This search runs through 13 crystals that contain arsenic to find a band gap of 1.25 eV, allowing 0.08 eV. Calculations with HLE17 in VASP 6.6.1 are done for one crystal at a time. The crystal structures were relaxed beforehand with r2SCAN. The mean atomic mass of each candidate is already known and is listed below.

```
candidate      structure  mean atomic mass (u)
B2AsP                 Cm                  31.9
Al3In2As4P          Imm2                  64.1
Al3In2As3P2          R3m                  59.7
Ba3As2O8            R-3m                  53.1
AlIn2SbAs2            Cm                  88.0
AlInSbAs            P3m1                  84.6
Al3Ga2As4P          Imm2                  55.1
Ga6As5N             P31m                  67.2
InAs         zinc blende                  94.9
Al3B2As3P2           R3m                  38.9
AlInAsP             P3m1                  61.9
Ga2AsP                Cm                  61.3
Al3Sb2As4P          Imm2                  65.5
```

For crystals that contain arsenic, earlier results indicate that the band gap is mostly smaller where the mean atomic mass is higher. This serves as a guide.

1. The calculation for AlInSbAs, the first candidate, yields 0.22 eV.
2. Since the value is too low, the search moves to a lower mean atomic mass. Ga6As5N, with 67.2 u, gives 0.00 eV.
3. Ga6As5N does not follow the expected trend, since its result lies further from the target. The mean atomic mass is not the only influence. The search is continued. A value below the target calls for a lower mean atomic mass. The choice is Al3Ga2As4P, whose mean atomic mass is 55.1 u, and its result is 1.75 eV.
4. A straight line through the two most recent points reaches the target at a mean atomic mass of roughly 58.6 u. The nearest candidate left is Al3In2As3P2, at 59.7 u, and its result is 1.18 eV.

This is the crystal sought. The search ends after four runs.